Selecting from crystals of space group P1 that contain oxygen by mean nearest-neighbour distance

The task is to find, among 14 crystals of space group P1 that contain oxygen, a crystal whose mean nearest-neighbour distance is 1.495 Å to within 0.030 Å. Candidates are computed one by one with PBEsol in VASP. For each candidate the mean atomic mass is known in advance, as shown in the following table.

```
candidate,mean atomic mass (u)
Na2Ga2SiGe3O12,31.2
Rb8SiGeO8,50.7
SnO2,50.2
Sc2Al4GaInO12,28.7
CaMgGe4O10,32.2
Al5In3O12,33.6
Na8GeSnO6,29.5
La2B4BrClO8,35.3
ZrSi3Ge2O12,28.5
ZrTi3O8,30.2
Mg4SiGe2SnO12,29.1
Zr3HfO8,48.3
Li3Mg2AgC4O12,19.0
SiGeC2O8,21.1
```

For crystals of space group P1 that contain oxygen, previous results suggest that the mean nearest-neighbour distance is mostly larger where the mean atomic mass is higher. The choice is guided by this.

The first candidate is CaMgGe4O10, with a mean nearest-neighbour distance of 1.829 Å. That is too high, so next we take a crystal with a lower mean atomic mass: Li3Mg2AgC4O12, whose mean atomic mass is 19.0 u. It gives 1.498 Å. This result is within the tolerance of the target value, so the search stops, having needed two runs.